This section determines the biaxial strain in the (001) plane that brings the band gap of Si3Ge2SnC2 (Cm) to 0.22 eV, to within 0.01 eV, using LAK as implemented in VASP. Before these calculations, the structures had been relaxed with r2SCAN. Calculations are available only at the settings -0.5, 0, +0.5 and +1 %.

The first run, at 0 %, gives 0.31 eV. This is too high. A single run does not show which way the setting should move, so a second run is made at +1 %. It gives 0.37 eV. The value moved away from the target. The search therefore turns to the other side, and a run at −0.5 % gives 0.22 eV. Since this value is within the tolerance of the target value, no further runs are needed.